Locating the biaxial strain in the (0001) plane at which GaInAsN (R3m) attains a given density

The task is to find the biaxial strain in the (0001) plane that brings the density of GaInAsN (R3m) to 6.063 g/cm³ within 0.010 g/cm³. To this end, calculations were performed with PET-MAD-S 1.6 in UPET. Runs are possible at -1.2, 0, +1.2 and +2.4 % and at no other settings.

The initial run was made at 0 % and produced 5.970 g/cm³. It is established that stretching a crystal usually lowers its density. Given that the value so far is too low, the next setting to examine is -1.2 %, and its result is 6.060 g/cm³. This lies within the tolerance of the target, and the search is concluded after two runs.